Which of 13 films with (010) faces has an ionisation energy of 8.680 eV, within 0.100 eV? The ionisation energy is calculated for one candidate at a time with LDA in CP2K. The structures used here are not relaxed with the same method. They were relaxed earlier with PBEsol. The table below lists the band gap for each candidate. These values come from earlier calculations.

```json
[
  {"candidate": "Pb5Te2Se2S(010)", "crystal structure": "R3m", "film": "4.4 Å", "band gap (eV)": 1.30},
  {"candidate": "Ga2HgSe2(010)", "crystal structure": "–", "film": "9 Å, Se at the surface", "band gap (eV)": 0.72},
  {"candidate": "Al3InBi3As(010)", "crystal structure": "Cm", "film": "4.4 Å", "band gap (eV)": 1.31},
  {"candidate": "ZrTiO4(010)", "crystal structure": "Pc", "film": "14.9 Å", "band gap (eV)": 2.88},
  {"candidate": "Al6As5P(010)", "crystal structure": "Cm", "film": "18.0 Å", "band gap (eV)": 0.95},
  {"candidate": "Ga4SbAsP2(010)", "crystal structure": "Cm", "film": "10.0 Å", "band gap (eV)": 0.66},
  {"candidate": "GaHO2(010)", "crystal structure": "Pnma", "film": "4.5 Å", "band gap (eV)": 2.64},
  {"candidate": "GeSe2(010)", "crystal structure": "Fdd2", "film": "21.6 Å", "band gap (eV)": 1.30},
  {"candidate": "Cd3HgTe4(010)", "crystal structure": "Cm", "film": "4.6 Å", "band gap (eV)": 2.21},
  {"candidate": "Si2Ge3Sn(010)", "crystal structure": "Imm2", "film": "6.1 Å, H-capped", "band gap (eV)": 0.94},
  {"candidate": "Ge3TeSeS(010)", "crystal structure": "Cm", "film": "7.9 Å", "band gap (eV)": 0.76},
  {"candidate": "Ga5SbAs2P2(010)", "crystal structure": "Cm", "film": "8.0 Å", "band gap (eV)": 0.90},
  {"candidate": "AlGaInAs3(010)", "crystal structure": "Imm2", "film": "6.2 Å", "band gap (eV)": 0.19}
]
```

For films with (010) faces, earlier results give a useful rule: when the band gap is larger, the ionisation energy is mostly higher too. The choice below follows this rule. Candidate 1 is GeSe2(010), with a calculated ionisation energy of 5.820 eV. To raise the result, we choose a larger band gap. The candidate GaHO2(010) (2.64 eV) gives 8.749 eV. This result is within the tolerance, so this is the crystal being sought.